**Search for a target band gap among crystals that contain boron**

The aim is to find which of 11 crystals that contain boron has a band gap of 3.77 eV, within 0.20 eV. The band gap is calculated for one candidate at a time with vdW-DF-cx in SIESTA. Earlier calculations give the following values of mean nearest-neighbour distance for the candidates.

| candidate | mean nearest-neighbour distance (Å) |
|---|---|
| VB2 (P6/mmm) | 1.92 |
| BN (R3m) | 1.46 |
| In4B2Sb2AsP3 (Cm) | 2.39 |
| AlB2N3 (Fmm2) | 1.53 |
| BN (P-6m2) | 1.46 |
| AlIn2BSb4 (P-4m2) | 2.62 |
| GaBAsN (P-6m2) | 1.92 |
| ScBO3 (R-3c) | 1.54 |
| HfB (rock salt) | 2.40 |
| GaBO3 (R-3c) | 1.51 |
| InB2N3 (Fmm2) | 1.57 |

For crystals that contain boron, a larger mean nearest-neighbour distance has in earlier results usually been accompanied by a smaller band gap. The next candidate was selected accordingly.

For the first candidate, VB2, the band gap comes out as 0.00 eV. This result is too low, so a crystal with a smaller mean nearest-neighbour distance is taken next: BN (P-6m2), with 1.46 Å. It gives 4.15 eV. From the last two results, a linear estimate gives a mean nearest-neighbour distance of roughly 1.50 Å. The nearest remaining candidate, GaBO3, has 1.51 Å and gives 3.93 eV. This crystal is therefore the one sought.